Calculations with r2SCAN in the unnamed code were made, one candidate at a time, to find which of 14 crystals of space group Immm reached a formation energy of -2.4856 eV/atom, within 0.1000 eV/atom.

Before the search, the mean nearest-neighbour distance of every candidate was available from earlier work, and these values were tabulated as follows.

```
candidate    mean nearest-neighbour distance (Å)
Mg2ZnO3                                    2.100
AlIn2Fe3Co6                                2.473
SrCd2O3                                    2.285
Ti3WO8                                     1.960
InNiAu2Sn2                                 2.759
HfSi3O8                                    1.803
InBi                                       3.124
Mg3ZnF8                                    1.988
Y2Ni2Ge                                    2.641
Ba3LaBi2                                   3.582
Mg4ZnO5                                    2.100
NiRu2Si6                                   2.327
Co2PtSi6                                   2.321
Ti2GeSnO8                                  1.926
```

Earlier results for crystals of space group Immm showed that those with a larger mean nearest-neighbour distance mostly had a higher formation energy, and this guided the choice of candidates. For the first candidate, Mg3ZnF8, the calculation gave a formation energy of -3.5219 eV/atom. As the result lay below the target, NiRu2Si6 was taken next for its larger mean nearest-neighbour distance of 2.327 Å, and it gave -0.3756 eV/atom. This was too high, so a crystal with a smaller mean nearest-neighbour distance was tried next: Mg2ZnO3, with a mean nearest-neighbour distance of 2.100 Å. It gave -2.4954 eV/atom. The search therefore ended with this crystal, which came within the tolerance of the target.